You wanted to know at which pressure BaZrSeO2 (P4/mmm) has a band gap of 1.52 eV, to within 0.01 eV. I ran WC in SIESTA 5.4.2 at several settings to find out. All structures had been relaxed beforehand with PBEsol. Runs are possible at 0, 2.5, 5 and 10 GPa and at no setting in between.

Starting at 10 GPa, the calculation gave 1.43 eV.

Because the starting run was at the edge of the settings and fell short, the candidates narrowed to one side. Running 5 GPa gave 1.52 eV.

That was close enough, so the search ended after two runs.